# Picking a crystal by its formation energy from crystals that contain titanium

We look for a formation energy of -3.2289 eV/atom, within 0.1000 eV/atom, among 13 crystals that contain titanium, calculating one candidate at a time with SCAN in VASP 6.6.1. Each candidate's mean nearest-neighbour distance is known from earlier calculations and is shown below.

```
candidate          structure  mean nearest-neighbour distance (Å)
Ti2W3N5                P-6m2                               2.1478
TiAlCoPt                P4mm                               2.5722
TiNiGe          half-Heusler                               2.4219
TiAlCoNi                P4mm                               2.4887
BaTiO3      cubic perovskite                               2.1681
LaTiAlPbO6             F-43m                               2.0682
TiMo2N                P4/nmm                               2.2064
TiSiO4                  Cmmm                               1.8190
PbTiO3      cubic perovskite                               2.1295
Sr2TiSnO6             P4/mmm                               2.1291
TiO2                P4_2/nmc                               1.8944
TiWSi4                  Amm2                               2.5514
HfTiO4                 P-4m2                               1.9681
```

In earlier results for crystals that contain titanium, the formation energy mostly rises with the mean nearest-neighbour distance, so a larger mean nearest-neighbour distance points to a higher formation energy. This guides our choice.

Candidate one is TiAlCoPt, and its formation energy is -0.8395 eV/atom. That is too high, so the next crystal should have a smaller mean nearest-neighbour distance: Sr2TiSnO6, with 2.1291 Å. It gives -3.0134 eV/atom. From the last two results, a linear estimate gives a mean nearest-neighbour distance of about 2.0852 Å. We take LaTiAlPbO6, the nearest remaining crystal at 2.0682 Å, and get -3.1470 eV/atom. This is the crystal we were looking for.